We look for the biaxial strain in the (10-10) plane that brings the mean nearest-neighbour distance of Mg14AlSb (P-6m2) to 3.1303 Å within 0.0040 Å, calculating with BLYP in SIESTA 5.4.2. Within this protocol, a run can be made at each of -3.6, -2.4, -1.2 and 0 %, and at no setting outside this list.

A first calculation at -1.2 % returns 3.1077 Å. So far the result is too low. It is known that stretching a crystal usually moves its atoms apart. The search therefore continues with 0 %, and the calculation returns 3.1311 Å. This value satisfies the tolerance, so the protocol stops at this point.